### Matching a target density within crystals of space group P3m1 that contain carbon

Among 10 crystals of space group P3m1 that contain carbon, we look for a density of 7.7 g/cm³, within 0.2 g/cm³, by computing one candidate at a time with r2SCAN in GPAW. The candidates and their known mean atomic mass are as follows.

```
candidate    mean atomic mass (u)
Ge5C                         62.5
Nb5MoB3C3                    52.4
Ge3Sn2C3                     61.4
ZrSi2C3                      30.6
HfSiC2                       57.6
Nb2Mo2CN3                    54.0
Ge3Sn2Pb4C3                 110.0
Hf3Nb3Al2C4                  76.3
GeC5                         22.1
TiSi2C3                      23.3
```

The choice follows a trend from earlier results: among crystals of space group P3m1 that contain carbon, a higher mean atomic mass mostly comes with a higher density.

We start with Ge5C and obtain a density of 5.4 g/cm³.

Since the result is too low, the next candidate has a higher mean atomic mass. Ge3Sn2Pb4C3 (110.0 u) gives 7.7 g/cm³.

This makes it the crystal sought, and the search stops here.